The biaxial strain in the (001) plane is varied until the density of Sc2TiSiO7 (Cm) comes to 3.542 g/cm³, within 0.006 g/cm³. The runs use PET-MAD-S 1.6 in UPET. A run can be set up at -3.6, -2.4, -1.2 and 0 %, but not at any other setting.

A first run at 0 % gives 3.415 g/cm³. So far the result is too low. It is known that stretching a crystal usually lowers its density. This points to -1.2 % as the next setting, which gives 3.456 g/cm³.

A straight line through the last two runs reaches the target at about -3.7 %. The nearest available setting is -3.6 %, which gives 3.542 g/cm³. That lies within the tolerance around the target of 3.542 g/cm³. The search stops here.